### Share of Cl replaced by Br required for a target band gap in NaCl (rock salt)

Which share of Cl replaced by Br brings the band gap of NaCl (rock salt) to 4.063 eV, within 0.050 eV? WC calculations in FLEUR are made at several settings to find out. Before these calculations, all structures had been relaxed with PBEsol. Runs are available only at 0, 25, 50, 75 and 100 %.

At 50 %, the first result is 4.484 eV. This is too high, and one run does not show which way to go. A second run at 100 % gives 4.077 eV. This lies within the tolerance of the target, so the search ends.